# Picking out one of the crystals of space group Pmm2 by its minimum direct gap

Target: a minimum direct gap of 0.8 eV, within 0.1 eV, among 11 crystals of space group Pmm2. Each candidate is calculated separately with PBEsol in Quantum ESPRESSO 7.5.

For each candidate, the volume per atom from earlier calculations is as follows.

<table>
<tr><th>candidate</th><th>volume per atom (Å³)</th></tr>
<tr><td>Na2Zn2TeC</td><td>20.7</td></tr>
<tr><td>SrMgZrHfO6</td><td>14.0</td></tr>
<tr><td>Ti2AlTlS6</td><td>24.1</td></tr>
<tr><td>ScNbPb2O6</td><td>13.6</td></tr>
<tr><td>Zn6Te2SeS3</td><td>22.4</td></tr>
<tr><td>BaTiSO2</td><td>17.3</td></tr>
<tr><td>BaZr2SnO6</td><td>14.5</td></tr>
<tr><td>MgZnTeSe</td><td>27.2</td></tr>
<tr><td>AlGa3P4</td><td>20.2</td></tr>
<tr><td>Hf3GeO8</td><td>10.8</td></tr>
<tr><td>Al5Sb3Te3</td><td>30.3</td></tr>
</table>

Among crystals of space group Pmm2, a larger volume per atom has mostly gone with a smaller minimum direct gap in earlier results, so the search uses that as a guide.

1. Starting with MgZnTeSe, the calculated minimum direct gap is 1.2 eV.
2. Too high. Going to a larger volume per atom, I picked Al5Sb3Te3 (30.3 Å³), which gives 0.8 eV.

This result fits, so this crystal is the answer and the search ends.